The goal is a transverse strain of 0.15 % for Sn4PbS5 (I4/mmm), within 0.01 %. We change the strain along [110] under uniaxial stress and calculate the transverse strain with LDA, using SIESTA. Only the settings -2, -1, +1 and +2 % can be used for the runs.

We start at +2 %. The result is -0.15 %.

So far the result is too low. We use a known fact here: a crystal that is stretched in one direction usually shrinks across it. This points to +1 %, which gives -0.07 %.

A straight line through the last two points crosses the target near -1.8 %. The closest setting we can run is -2 %. It gives 0.15 %.

This lies within the tolerance. The search took three runs.